## Matching a wanted band gap among crystals of four elements

The question is which of 10 crystals of four elements has a band gap of 2.0 eV, within 0.1 eV. The band gap is calculated with WC in GPAW, for one candidate at a time. The table below lists the formation energy of each candidate. These values come from earlier calculations.

| candidate | formation energy (eV/atom) |
|---|---|
| AgAu2PSe4 (I-42m) | 0.0467 |
| ScGa2InO6 (P-3m1) | −2.2570 |
| GaCu2BSe4 (I-4) | −0.2888 |
| Na2TaNbO6 (R3) | −2.6363 |
| Al8CoCuRu2 (P4/mmm) | −0.3926 |
| Li2Ga2Se3S (C2) | −0.9191 |
| ZnCdHgTe3 (Imm2) | −0.3013 |
| Mn2AlCo4Ge (P4/mmm) | −0.3163 |
| SrGe2PbO6 (Fm-3m) | −1.8556 |
| Sc4ZnCdO8 (F-43m) | −2.9408 |

For crystals of four elements, a higher formation energy mostly goes with a smaller band gap. The search uses this as a guide.

1. First, ZnCdHgTe3 is calculated. The result is 0.2 eV.
2. This falls short of the target. The next crystal, ScGa2InO6, has a lower formation energy of −2.2570 eV/atom. Its result is 2.0 eV.

The value is close enough to 2.0 eV. This crystal is therefore the answer.